Which biaxial strain in the (0001) plane gives W3Mo (R-3m) a Fermi velocity of 7.562 ×10⁵ m/s, within 0.010 ×10⁵ m/s? Runs with PBE in VASP are carried out until this is settled. Each run must use one of the following settings: -1, 0, +1 and +2 %.

At 0 %, the calculation yields 7.631 ×10⁵ m/s. The result exceeds the target. With only one run, the direction is not yet known, so +1 % is tried next, giving 7.561 ×10⁵ m/s. The result falls within the tolerance, and the search stops after two runs. An interpolation between the runs places the exact value of 7.562 ×10⁵ m/s at about +0.99 %.